### Finding the biaxial strain in the (0001) plane that gives SiGe (wurtzite) a desired mean nearest-neighbour distance

For SiGe (wurtzite), the biaxial strain in the (0001) plane is sought at which its mean nearest-neighbour distance comes to 2.4301 Å, within 0.0010 Å, by means of r2SCAN calculations performed with GPAW 26.7.0. Calculations are available only at 0, +1.2, +2.4 and +3.6 %, so the answer can be given only in terms of these settings.

At 0 %, the initial run produces 2.4019 Å.

It is established that stretching a crystal usually moves its atoms apart. As the value found up to this point is too low, the search continued at +2.4 %, where the calculation gave 2.4273 Å.

Since the step moved towards the target but did not reach it, the next run goes further in the same direction, to +3.6 %, and returns 2.4307 Å.

No further calculation is required, as this result already lies within the tolerance.